The aim is the pressure giving Al2B3PN4 (Cm) a lattice parameter c of 3.3853 Å, within 0.0050 Å, found by rev-vdW-DF2 calculations in VASP. Values exist only at 0, 1.5, 3, 4.5 and 6 GPa, with no intermediate settings.

Initially, at 0 GPa, the value is 3.4427 Å. It is known that pressure usually shortens the lattice parameters. As the value obtained so far is too high, 1.5 GPa is chosen next and yields 3.4120 Å. By a straight line through the two latest runs, the target lies at about 2.8 GPa, so 3 GPa is next, giving 3.3843 Å. This meets the target within the tolerance and concludes the search.